Setting the minimum direct gap of Zn2CdSeS2 (P3m1) by biaxial strain in the (0001) plane

Which biaxial strain in the (0001) plane gives Zn2CdSeS2 (P3m1) a minimum direct gap of 0.797 eV? A deviation of up to 0.010 eV is accepted. The minimum direct gap is calculated with PBE+D3(BJ) in SIESTA. All crystal structures had been relaxed with PBEsol before these calculations. The choice of setting is limited to -2.4, -1.2, 0, +1.2 and +2.4 %.

At 0 %, the result is 0.943 eV.

The value is too high, and one point gives no direction. A second run at -2.4 % gives 0.801 eV. Close enough to the target of 0.797 eV. The search ends after two runs.